# Screening films with (10-10) faces for a chosen value of surface energy

The question is which of 12 films with (10-10) faces has a surface energy of 1.856 J/m² to within 0.100 J/m². The surface energy is obtained candidate by candidate from SevenNet-l3i5 calculations in SevenNet. Each candidate has already had its mean nearest-neighbour distance calculated, and these earlier results are summarised below.

```
candidate          crystal structure    film  mean nearest-neighbour distance (Å)
AlAs(10-10)                 wurtzite  14.0 Å                                2.446
Ti2O(10-10)                CdI2 type  10.3 Å                                2.082
TiTaB2(10-10)                   R-3m   5.6 Å                                2.082
Ti(10-10)                     P6/mmm  14.5 Å                                2.643
CsTlI2(10-10)                  P-3m1   4.5 Å                                3.556
Ti3CN2(10-10)                  P-3m1   7.8 Å                                1.982
InAs(10-10)                 wurtzite  14.9 Å                                2.650
BaAu5(10-10)                  P6/mmm   4.0 Å                                2.871
CoCu(10-10)                    P-3m1   4.3 Å                                2.422
Lu4Zn2CuIr(10-10)               R-3m   4.1 Å                                2.785
Al5GaN6(10-10)                  P31m  14.1 Å                                1.874
ScNbC2(10-10)                   R-3m   5.5 Å                                2.089
```

For films with (10-10) faces, earlier results indicate that the mean nearest-neighbour distance and the surface energy mostly move in opposite directions, with a larger mean nearest-neighbour distance going with a lower surface energy. We let this guide the search.

Beginning with Lu4Zn2CuIr(10-10), we find a surface energy of 0.936 J/m². That is too low, so the next candidate should have a smaller mean nearest-neighbour distance: CoCu(10-10), with 2.422 Å, which gives 1.831 J/m². This crystal satisfies the target of 1.856 J/m², which ends the search.